Search over biaxial strain in the (001) plane for a chosen density of Al4Bi2O9 (Pbam)

For Al4Bi2O9 (Pbam), the biaxial strain in the (001) plane giving a density of 6.395 g/cm³, to within 0.020 g/cm³, was sought through a series of calculations with PET-MAD-S 1.6 in UPET. At no setting other than -2, -1, 0, +1 and +2 % was a run possible.

A first calculation at 0 % yielded 6.219 g/cm³.
The value so far was too low. Since stretching a crystal usually lowers its density, the next run used -2 %, which gave 6.407 g/cm³.
The target of 6.395 g/cm³ was thereby met within the tolerance, and the search ended after two runs.